Which of 8 crystals that contain scandium has a phonon-limited resistivity at 300 K of 21.3 μΩ cm, to within 1.0 μΩ cm? Candidates are calculated one after another with r2SCAN in the unnamed code. The following table lists the Drude plasma energy of the candidates, taken from previous calculations.

<table>
<tr><th>candidate</th><th>structure</th><th>Drude plasma energy (eV)</th></tr>
<tr><td>Sc3InB</td><td>Pm-3m</td><td>2.796</td></tr>
<tr><td>MgSc</td><td>CsCl type</td><td>4.529</td></tr>
<tr><td>ScTiN2</td><td>R-3m</td><td>5.712</td></tr>
<tr><td>ScPt3</td><td>Cu3Au type</td><td>4.935</td></tr>
<tr><td>Sc3GaO</td><td>Pm-3m</td><td>3.641</td></tr>
<tr><td>Sc2SeS</td><td>R-3m</td><td>3.820</td></tr>
<tr><td>ScTe</td><td>NiAs type</td><td>3.131</td></tr>
<tr><td>Sc2GeS</td><td>R-3m</td><td>2.855</td></tr>
</table>

In earlier results for crystals that contain scandium, those with a higher Drude plasma energy have, for the most part, a lower phonon-limited resistivity at 300 K. The selection of candidates takes this into account.

For the first candidate, Sc3InB, the calculation yields 85.3 μΩ cm.

With the value too high, ScTiN2 is chosen next for its higher Drude plasma energy of 5.712 eV. The calculation returns 15.1 μΩ cm.

With the value too low, ScPt3 is chosen next for its lower Drude plasma energy of 4.935 eV. The calculation returns 16.6 μΩ cm.

This lies below the target. With its lower Drude plasma energy of 4.529 eV, MgSc is calculated next and gives 21.9 μΩ cm.

This crystal therefore meets the target of 21.3 μΩ cm within the tolerance and is the one sought.